# Adjusting biaxial strain in the (100) plane to reach a target minimum direct gap in Mg2ZnCdO4 (C2/m)

The aim of this series is to determine at which biaxial strain in the (100) plane the minimum direct gap of Mg2ZnCdO4 (C2/m) reaches 2.925 eV, within 0.020 eV. Calculations with HSE06+D3(BJ)-ATM in the unnamed code are used to answer this. Before the present calculations, PBEsol had been used to relax the crystal structures. It should be noted that results can be obtained only at -2, -1, 0, +1 and +2 %.

The initial run was made at 0 % and produced 3.039 eV. As the value is too high and the direction of the dependence is not yet known, a second run followed at −2 %, with the result 3.096 eV. The last step went in the wrong direction, so the next run was made on the other side, at +1 %. It gave 2.969 eV. On a straight-line estimate through the last two results, the target lies at about +2.0 %. The next run was therefore made at +2 %, the nearest possible setting, and gave 2.861 eV. Although the target of 2.925 eV lies between the results of the neighbouring settings +1 % and +2 %, neither result is within the tolerance, and the search concludes here. The closest is +1 %, with 2.969 eV. A linear estimate between the two results puts the target near +1.4 %.

All of the runs discussed in this section are collected below in chronological order.

```
strain (%)  minimum direct gap (eV)
0                             3.039
−2                            3.096
1                             2.969
2                             2.861
```